## Ta3AlCo8 (R3m): finding the pressure that gives a chosen net spin moment per atom

At which pressure does the net spin moment per atom of Ta3AlCo8 (R3m) come to 0.163 μB, within 0.006 μB? I answered this with PBE calculations in GPAW. The settings are limited to 0, 5, 10 and 15 GPa, so any run has to use one of them.

The search began at 0 GPa, with a result of 0.289 μB. My first run used a setting at one end of the available range, and its value was already too high. That left only the settings on one side, so I ran 5 GPa next, which gave 0.248 μB.

Drawing a straight line through the last two results, I expected the target near 15.4 GPa. The closest setting I could use was 15 GPa, which gave 0.165 μB. Since this lies within the tolerance, no further runs were needed. The search took three runs in total.